We next determine the biaxial strain in the (11-20) plane that gives Co5Pd (P-6m2) a mean nearest-neighbour distance of 2.490 Å, within 0.003 Å, through a series of PET-OMat-S calculations in UPET 0.3.1. Runs are available at -2.4, -1.2, 0, +1.2 and +2.4 % and at no other settings.

A first run at 0 % returns 2.468 Å. The value so far is too low. Since stretching a crystal usually moves its atoms apart, the next run moved to +2.4 %, which gave 2.490 Å. The result falls within the tolerance, so this setting is the one we keep.